Finding the thickness of a film with (010) faces that gives Zn4SeS3 (Cm) a chosen electron affinity

Calculations with LDA in CP2K are used to find the thickness of a film with (010) faces at which the electron affinity of Zn4SeS3 (Cm) comes to 3.18 eV, within 0.03 eV. All structures used here had first been relaxed with PBEsol. Only the settings 3.8, 5.8, 7.7 and 9.6 Å are available for runs.

The result of the first run, at 7.7 Å, is 3.63 eV. With the result too high and only one point so far, a second run at 9.6 Å is needed. It yields 3.71 eV. The result moved further from the target, so the next setting is 5.8 Å, on the other side. It gives 3.59 eV. The last step went the right way but not far enough, so the next run is at 3.8 Å, further on. It gives 3.17 eV. This meets the target of 3.18 eV within the tolerance, and no further runs are needed.